At what biaxial strain in the (100) plane does the maximum zone-centre phonon frequency without LO shift of RuAs2 (Pnnm) reach 310 cm⁻¹, to within 1 cm⁻¹? This is answered with a series of PBEsol calculations in VASP. No intermediate settings are available, as runs are limited to -2.25, -1.5, -0.75 and 0 %.

The first run, at 0 %, gives 306 cm⁻¹. With the first run at the limit of the range giving too low a value, the remaining settings all lie on one side of it. Of these, -1.5 % is taken next. The result is 314 cm⁻¹.

The last two runs, joined by a straight line, point to about -0.75 %. Running at the nearest available setting, -0.75 %, gives 310 cm⁻¹. That is within the tolerance of the target value, and no further runs are needed.